Among 12 crystals that contain gold, we look for one with a maximum zone-centre phonon frequency without LO shift of 323.1 cm⁻¹ ± 8.0 cm⁻¹. Candidates are calculated one by one with PET-MAD-S 1.6 in UPET 0.3.1.

For all candidates, the mean atomic mass is already available:

| candidate | structure | mean atomic mass (u) |
|---|---|---|
| AgAuPd2Sn2 | P-3m1 | 125.9 |
| AgAu2Sb2 | I4/mmm | 149.1 |
| CuAuPd2Sn | P3m1 | 118.4 |
| SrZnAu5 | I-4m2 | 162.5 |
| CdAu2SiTe4 | I-42m | 130.6 |
| InAgAu | half-Heusler | 139.9 |
| AlAuSn2 | P-3m1 | 115.3 |
| Lu6CdAu | Pm-3 | 169.9 |
| Ga4Au4TeSe6S | Amm2 | 106.3 |
| TiZn2AuPd4 | R-3m | 100.2 |
| AlGaAu | half-Heusler | 97.9 |
| Li2AlAuN2 | Pmn2_1 | 44.3 |

Guide: among crystals that contain gold, earlier results link a higher mean atomic mass with a lower maximum zone-centre phonon frequency without LO shift in most cases. Starting with SrZnAu5, the calculation gives 170.9 cm⁻¹. Too low, so next a crystal with a lower mean atomic mass: CdAu2SiTe4, at 130.6 u. It gives 326.8 cm⁻¹. This matches the target of 323.1 cm⁻¹, so this crystal is the one sought. The search ends after two runs.